**Searching among crystals that contain scandium for a chosen formation energy**

This search runs through 11 crystals that contain scandium, one calculation at a time, until one has a formation energy of -3.16 eV/atom, within 0.10 eV/atom. All calculations use r2SCAN in VASP.

The starting point is the mean nearest-neighbour distance of each candidate, which earlier calculations have already supplied:

```
candidate   structure  mean nearest-neighbour distance (Å)
La2ScAlO6        C2/m                                2.025
Sc2TiGeO7          Cm                                1.836
Sc2In2N3F3         C2                                2.090
Sc3Al2GaN6         Cm                                1.949
Lu5Sc3Te        P-62m                                3.166
Sc2O3        P4_2/mcm                                2.092
Sc2CdTe4          I-4                                2.808
YScIn2N4         P4mm                                2.271
YSc2InN4         C2/m                                2.285
Sc2H2C          I-4m2                                2.030
Sc2TiBiO6          R3                                2.044
```

Previous results for crystals that contain scandium point to a pattern. Those with a larger mean nearest-neighbour distance tend to have a higher formation energy, and this pattern steers the search.

For Sc2In2N3F3, tried first, the formation energy is -2.00 eV/atom. The result is above the target. Turning to a crystal with a smaller mean nearest-neighbour distance, we pick Sc2TiGeO7 (1.836 Å) and get -3.20 eV/atom. The value now falls within the accepted range around the target, so this is the crystal the search was after.